Here we look for a biaxial strain in the (0001) plane that brings the electronic permittivity of Al4TeSe2S (P3m1) to 7.15. The tolerance is 0.01. The runs use PBE+D3(BJ) in VASP. Pick from -1.5, -0.75, 0, +0.75 and +1.5 %. Those are the only settings we can run.

At +0.75 %, the first run gives 7.11. Too low. We do not yet know which way the setting should move. A second run at 0 % gives 7.15. Good, that is within the tolerance. No more runs are needed.